## How the biaxial strain in the (001) plane is chosen to give ScAl2 (cubic Laves) a wanted density

Here it is shown how the biaxial strain in the (001) plane can be found at which the density of ScAl2 (cubic Laves) equals 3.017 g/cm³ to within 0.010 g/cm³. Each run is a calculation with LDA in VASP. The choice of settings is limited, since a run can be set up only at 0, +1.5, +3 and +4.5 %.

The search is started at 0 %, where 3.161 g/cm³ is obtained.

The result obtained so far is too high. This can be corrected by using the fact that stretching a crystal usually lowers its density. On that basis +3 % is chosen, giving 3.015 g/cm³.

The difference from the target, 3.017 g/cm³, is now within the tolerance, so the search can be ended.